Determination of the biaxial strain in the (110) plane at which GaSb (zinc blende) attains a prescribed phonon-limited hole mobility at 300 K normal to the strained plane

The aim is to find the biaxial strain in the (110) plane that brings the phonon-limited hole mobility at 300 K normal to the strained plane of GaSb (zinc blende) to 790.88 cm²/(V s), within 60.00 cm²/(V s). This is done by a sequence of calculations with PBEsol in Quantum ESPRESSO 7.5. The mobility also draws on other calculations: HSE06 bands from VASP, and GGA electron–phonon couplings from Quantum ESPRESSO. The settings open to calculation are restricted to -0.75, 0, +0.75 and +1.5 %.

A first calculation is made at 0 %, giving 932.42 cm²/(V s). Because the value is too high and the direction of the required change is not yet known, a second calculation is performed at +0.75 %. The result is 2855.86 cm²/(V s).

The last step went in the wrong direction, so the next run is made at -0.75 %, on the other side. It gives 776.09 cm²/(V s). This value lies within the tolerance of the target, so the search is concluded after three runs. If the runs are interpolated, exactly 790.88 cm²/(V s) corresponds to about -0.679 %.